## The change in volume per atom of indium-doped crystals and a search for a target value

This search covers 11 indium-doped crystals. The target change in volume per atom is 3.686 %, with a tolerance of 0.200 %. One candidate at a time is calculated with PET-OMat-S+D3(BJ), using UPET.

The table below gives the distance to the site's neighbours for each candidate. These values come from earlier calculations.

\begin{tabular}{lrrr}
\hline
candidate & crystal structure & defect & mean distance to neighbours (Å) \\
\hline
PbTiO3 & P4mm & In-doped, cell of 30 atoms & 2.390 \\
LaAlO3 & R-3c & In-doped, cell of 40 atoms & 2.097 \\
Zn3SeS2 & P3m1 & In-doped, cell of 36 atoms & 2.560 \\
Si4SnC5 & R3m & In-doped, cell of 40 atoms & 2.129 \\
SiC & P6\_3mc & In-doped, +1\% biaxial strain in the (0001) plane, cell of 32 atoms & 2.112 \\
Si4GeC5 & P3m1 & In-doped, cell of 40 atoms & 2.113 \\
ZrTiSn2O6 & R3m & In-doped, cell of 40 atoms & 2.086 \\
ZrSnSeS3 & P3m1 & In-doped, cell of 24 atoms & 2.624 \\
AlN & P6\_3/mmc & In-doped, cell of 32 atoms & 2.132 \\
CaLu2S4 & spinel & In-doped, cell of 28 atoms & 2.602 \\
SrSnO3 & R-3 & In-doped, cell of 30 atoms & 2.197 \\
\hline
\end{tabular}

Earlier results for indium-doped crystals help here. In them, distance to the site's neighbours and change in volume per atom mostly move in opposite directions. The choice of candidate follows from this.

First, In-doped LaAlO3 is calculated. Its change in volume per atom is 4.008 %. The value lies above the target. So the next candidate should have a larger distance to the site's neighbours. We take In-doped AlN, whose distance to the site's neighbours is 2.132 Å. The result is 3.599 %. This is within the tolerance of the target. This crystal is the one we were looking for.